The question here: at what pressure does the lattice parameter c of Cu4SiCO6 (C2) reach 5.602 Å, within 0.030 Å? We answer it with RPBE calculations in SIESTA. Keep in mind that the runs are limited to 0, 2, 4 and 8 GPa.

Starting at 0 GPa, we obtain 5.889 Å. The current value is too high. From physics, pressure usually shortens the lattice parameters, so the search moves on to 2 GPa. The result is 5.788 Å.

The last two runs, joined by a straight line, point to roughly 5.7 GPa. We take 4 GPa, the nearest option, which gives 5.697 Å. A linear estimate from the last two points puts the target near 6.1 GPa, so we run at 8 GPa, the closest setting, and get 5.529 Å. The target of 5.602 Å lies between the results for 4 GPa and 8 GPa, but neither is within the tolerance. The closest is 8 GPa, with 5.529 Å. A straight line between the two results would reach the target at about 6.3 GPa.